This run series determines the biaxial strain in the (110) plane at which the density of Hf3NbO8 (P-4m2) reaches 9.53 g/cm³, within 0.02 g/cm³. Each run is an r2SCAN calculation in VASP. The available settings are limited to -1.6, -0.8, 0, +0.8 and +1.6 %.

A first calculation is made at 0 %. It returns 9.65 g/cm³.

The current value is too high. It is known that stretching a crystal usually lowers its density. The search therefore moves to +0.8 %, which gives 9.54 g/cm³. This meets the tolerance. The workflow ends the search.